The task is to find, among 11 sheets that contain selenium, a crystal whose electron affinity is 4.13 eV. A deviation of 0.08 eV is allowed. The calculations use r2SCAN+rVV10 in the unnamed plane-wave code, one crystal after another. Start with what is known. Earlier calculations give the following mean nearest-neighbour distances for the candidates.

```json
[
  {"candidate": "Ga3SeS2", "form": "single layer", "mean nearest-neighbour distance (Å)": 2.3516},
  {"candidate": "PbSeO3", "form": "3 layers", "mean nearest-neighbour distance (Å)": 1.8376},
  {"candidate": "ZrSeS", "form": "single layer", "mean nearest-neighbour distance (Å)": 2.6066},
  {"candidate": "MoSe2", "form": "4 layers", "mean nearest-neighbour distance (Å)": 2.5273},
  {"candidate": "ZrTiSnSe6", "form": "single layer", "mean nearest-neighbour distance (Å)": 2.6037},
  {"candidate": "InSe", "form": "turned 180°, Se over a hollow", "mean nearest-neighbour distance (Å)": 2.6432},
  {"candidate": "Mo3Se2S4", "form": "single layer", "mean nearest-neighbour distance (Å)": 2.4293},
  {"candidate": "In2SeS", "form": "2 layers", "mean nearest-neighbour distance (Å)": 2.5542},
  {"candidate": "Ag2WSe4", "form": "2 layers", "mean nearest-neighbour distance (Å)": 2.4371},
  {"candidate": "In2Se3", "form": "2 layers", "mean nearest-neighbour distance (Å)": 2.6223},
  {"candidate": "HfTi2Se6", "form": "2 layers", "mean nearest-neighbour distance (Å)": 2.5729}
]
```

Earlier results for sheets that contain selenium show that those with a larger mean nearest-neighbour distance mostly have a larger electron affinity. We use this to choose the next candidate.

1. For ZrSeS, the first candidate, we get 5.31 eV.
2. This is too high. So we pick a crystal with a smaller mean nearest-neighbour distance: Ga3SeS2, with 2.3516 Å. It gives 3.54 eV.
3. Fit a straight line to the last two results. The target then lies at a mean nearest-neighbour distance of roughly 2.4366 Å. So we take Ag2WSe4, whose mean nearest-neighbour distance is 2.4371 Å. It gives 4.14 eV.

This crystal is the one we were looking for.